For Ga2SbAs (P-4m2), the aim is to find the biaxial strain in the (100) plane at which the volume per atom comes to 27.7 Å³, within 0.1 Å³, using optB88-vdW calculations in CP2K 2026.2. Within this work, runs are possible at -1.6, -0.8, 0 and +0.8 % and at no other settings.

First, −1.6 % is tried, giving 26.7 Å³. It is known that stretching a crystal usually gives it more volume. With the present value too low, the next run therefore uses −0.8 %, which yields 27.0 Å³. A straight line through the last two runs reaches the target at about +1.07 %. The nearest available setting is +0.8 %, and it gives 27.6 Å³. The tolerance is satisfied at this point, which concludes the search.